Calculations with PBE+rVV10L in VASP 6.6.1 were used to establish at which biaxial strain in the (110) plane the volume per atom of WO3 (ReO3 type) comes to 14.303 Å³, with a tolerance of 0.020 Å³. Runs can be carried out at -0.8, 0, +0.8 and +1.6 % and at no other settings.

At 0 %, the first calculation yielded 14.024 Å³. Because stretching a crystal usually gives it more volume, a result that is too low indicates on which side the next setting lies. +0.8 % was therefore run, giving 14.161 Å³. From a straight line through the last two points, the target is expected at approximately +1.63 %, so the nearest available setting, +1.6 %, was used next, giving 14.299 Å³. This is within the tolerance of the target, and the search was ended after three runs.